Search over pressure for Ta2C (CdI2 type). Goal: density = 15.16 g/cm³ within 0.02 g/cm³. Runs: PET-OMat-S, UPET. Runs are available only at 0, 2.5, 5 and 7.5 GPa.

The first calculation, at 0 GPa, gives 14.85 g/cm³. The result is too low, and pressure raises the density. That points to 5 GPa, which was run next and gives 15.15 g/cm³. This is within the tolerance around the target of 15.16 g/cm³, so the search ends here after two runs.